Finding the strain along [100] under uniaxial stress that gives LiGaS2 (P2_1) the right band gap

The question is which strain along [100] under uniaxial stress gives LiGaS2 (P2_1) a band gap of 2.27 eV, within a tolerance of 0.01 eV. Each step is a calculation with PBEsol, carried out in VASP. Because runs can only be performed at 0, +1.2, +2.4 and +3.6 %, the question comes down to choosing among these settings.

To begin with, a run at 0 % gives 2.38 eV.

The search began at the edge of the range, where the result turned out too high. That narrowed the options to settings on one side only, and the following run, with +1.2 %, gives 2.33 eV.

A straight line through the last two runs reaches the target at about +2.6 %. The nearest available setting is +2.4 %, which gives 2.27 eV.

That falls inside the tolerance, which brings the search to a close.